The goal is a crystal with an electron affinity of 3.69 eV. A deviation of up to 0.10 eV is accepted. There are 13 films with (001) faces to choose from. We calculate them one by one with PBEsol in GPAW 26.7.0.

Earlier calculations give the band gap of each candidate. The table lists these values.

```
candidate         crystal structure                    film  band gap (eV)
BaBr2(001)                     Pnma                  19.7 Å          4.238
CaSO4(001)                     Cmcm                   3.5 Å          4.935
ZrHfO4(001)                  P2_1/c                   8.0 Å          3.369
Ta3In3Te4O8(001)                  –  8 Å, Te at the surface          0.153
GeO2(001)                    rutile                   8.7 Å          0.576
Co2SbAsSe2(001)                P2_1                  17.4 Å          0.249
Mg2Zn3F10(001)                    –  8 Å, Mg at the surface          4.113
BaCl2(001)                     Pnma                  18.7 Å          4.996
BiVO4(001)                   I4_1/a                   5.8 Å          2.599
Si2Ge(001)                     C2/m        10.0 Å, H-capped          1.154
Mg6SiGe2(001)                  Immm                  13.5 Å          0.323
Rb2CuBr2Cl2(001)               Cmce                   3.6 Å          0.647
TaCuS3(001)                    Pnma                  11.7 Å          0.346
```

In earlier results for films with (001) faces, the band gap and the electron affinity mostly move in opposite directions. A larger band gap thus points to a smaller electron affinity. This guides the choice.

1. Co2SbAsSe2(001) is calculated first. It gives 4.57 eV.
2. This is too high. So a crystal with a larger band gap is next: Si2Ge(001), with a band gap of 1.154 eV. It gives 3.72 eV.

This is the crystal that was sought.